Find the share of Sn replaced by Al for which the mean nearest-neighbour distance of SrLiSn (P6_3/mmc) is 3.060 Å, to within 0.002 Å. The mean nearest-neighbour distance comes from PBEsol calculations in VASP 6.6.1. The available settings are 0, 25, 50, 75 and 100 %. There are no runs at any other setting.

At 100 %, the result is 3.045 Å. We started at one end of the settings and landed too low. So the search continues on the only side left, with 50 %, giving 3.073 Å. A linear estimate from the last two runs gives about 73 %. The closest available setting is 75 %, and it gives 3.061 Å. That meets the target of 3.060 Å within the tolerance, which ends the search.